## Matching a required density of states near the Fermi level within crystals of space group Pmn2_1

For 12 crystals of space group Pmn2_1, the density of states near the Fermi level is computed one by one with LDA using Quantum ESPRESSO, until a value of 0.460 states/eV per atom within 0.020 states/eV per atom is found. The geometries used here had been relaxed with PBE.

The following table gives the mean atomic mass, already known, for every candidate.

```
candidate,mean atomic mass (u)
ScNbB2,39.9
PdPtSiGe,100.6
TiAlPdAs,64.0
AlNi2Sb,66.5
AlCo2Sb,66.7
NiIrSi2,76.8
CoPdB2,46.7
FeCoB2,34.1
AlCu2Sb,69.0
TiPdSi2,52.6
NiPdGe2,77.6
NiPdSi2,55.3
```

The choice is guided by earlier results for crystals of space group Pmn2_1, in which the density of states near the Fermi level is mostly lower where the mean atomic mass is higher.

The search is begun with NiPdSi2, for which 0.307 states/eV per atom is obtained. As the value lies below the target, ScNbB2 is selected, having a lower mean atomic mass of 39.9 u. It gives 0.599 states/eV per atom. A straight line through the last two results puts the target at a mean atomic mass of about 47.2 u. Of the candidates left, CoPdB2 comes nearest, at 46.7 u. It gives 0.453 states/eV per atom. This is the crystal that was sought, and the search ends after three runs.